### Screening of crystals that contain arsenic by band gap

From a set of 11 crystals that contain arsenic, a crystal with a band gap of 1.0 eV, allowing a deviation of 0.1 eV, is to be found. Each candidate is calculated individually in CP2K 2026.2 at the PBE+D3(BJ) level.

The following table gives the known mean atomic mass of every candidate.

```
candidate          mean atomic mass (u)
Ba3AsN (Pm-3m)                   100.18
Al4SbAs3 (R3m)                    56.81
In4AsP3 (P-43m)                   78.39
AlInSbAs (Pmm2)                   84.62
InBAsN (R3m)                      53.64
Ga3SbAs2 (I-4m2)                  80.13
SiAsCl (Ima2)                     46.15
In6SbAs5 (P3m1)                   98.77
Mg3SbAs (C2/m)                    53.92
GaInSbAs (R3m)                    95.31
Ca8SbAsP2I4 (P-1)                 67.93
```

In earlier results for crystals that contain arsenic, the band gap is mostly smaller when the mean atomic mass is higher. The selection of candidates is based on this.

The first candidate is Ba3AsN, for which a band gap of 0.0 eV is obtained. The last result falls short of the target. A candidate with a lower mean atomic mass is therefore calculated: Al4SbAs3 (56.81 u), which yields 0.8 eV. A lower mean atomic mass is sought in the next candidate because the last result lies below the target. This leads to SiAsCl, with 46.15 u, which gives 0.9 eV. With this result inside the tolerance, the crystal is identified as the one sought, after three runs.